Using PBEsol in Quantum ESPRESSO, we look for the biaxial strain in the (0001) plane at which ZrSiC2 (P3m1) reaches a mean nearest-neighbour distance of 1.945 Å, allowing 0.001 Å either way. The available settings are -4.5, -3, -1.5 and 0 %, and no others can be run.

The first result, at 0 %, is 1.949 Å. Given that stretching a crystal usually moves its atoms apart, and with the last value too high, the search moves on to -3 %. That run gives 1.941 Å. A linear estimate from the last two runs gives about -1.5 %. The nearest setting we can use is -1.5 %, and it gives 1.945 Å. That lands within the tolerance, so we are done after three runs.

Here are all the runs described above, in the order we did them:

```
strain (%)  mean nearest-neighbour distance (Å)
0                                         1.949
-3                                        1.941
-1.5                                      1.945
```